### Tuning the in-plane stress of MoP (WC type) by varying the biaxial strain in the (11-20) plane

We look for the biaxial strain in the (11-20) plane that brings the in-plane stress of MoP (WC type) to -8.082 GPa, with a tolerance of 1.000 GPa, using r2SCAN calculations in the unnamed code. Calculations are possible at -2, -1, +1 and +2 %, but not at any setting in between.

At -2 %, the first calculation gives -10.025 GPa. Our value is too low. It is known that more stretching needs more tensile stress, so the search continues with +1 %. This gives 4.771 GPa. Since the target falls between the values obtained at -2 % and +1 %, we try -1 %, which lies between them, and obtain -4.960 GPa. Although -8.082 GPa falls between the results for -2 % and -1 %, neither is close enough, and there is no setting between them to try. We therefore report -2 %, at -10.025 GPa, as the closest. Interpolating linearly between the two suggests the target would be reached at about -1.6 %.